### Status of the search among crystals that contain magnesium for a wanted elastic constant C44

Among 12 crystals that contain magnesium, I am looking for one with an elastic constant C44 of 63.0 GPa, within 2.0 GPa. I calculate the elastic constant C44 one candidate at a time with SevenNet-0 in SevenNet. Before choosing, I collected the volume per atom of each candidate from earlier calculations, as shown in the following table.

| candidate | volume per atom (Å³) |
|---|---|
| K2MgH4 (I4/mmm) | 16.0 |
| MgZnAl4O8 (F-43m) | 9.7 |
| MgPd (CsCl type) | 16.2 |
| Mg2SeS (R-3m) | 19.4 |
| MgCdNF (P3m1) | 15.8 |
| Mg2Ni3N (R-3m) | 11.4 |
| MgGa2Te4 (I-4) | 33.2 |
| Mg2HfGeO6 (R3) | 10.9 |
| MgIn2N2F2 (F-43m) | 15.0 |
| MgSc4ZnN4F4 (F-43m) | 13.5 |
| MgScGaC2 (P-4m2) | 14.9 |
| Mg2Sn (antifluorite) | 26.4 |

Earlier results for crystals that contain magnesium indicate that the elastic constant C44 tends to be lower when the volume per atom is larger, so I chose candidates with this in mind.

1. I started with MgSc4ZnN4F4. Its elastic constant C44 comes out as 32.4 GPa.
2. Since the result is too low, I moved to MgZnAl4O8, whose volume per atom is smaller at 9.7 Å³. The result is 122.4 GPa.
3. Drawing a straight line through the two latest results suggests a volume per atom of roughly 12.2 Å³. The closest remaining crystal is Mg2Ni3N, at 11.4 Å³, which yields 41.1 GPa.
4. From a linear estimate over the last two runs, the volume per atom should be about 10.9 Å³. The closest remaining candidate is Mg2HfGeO6 at 10.9 Å³, which gives 64.2 GPa.

This crystal meets the target of 63.0 GPa, and I stopped the search here.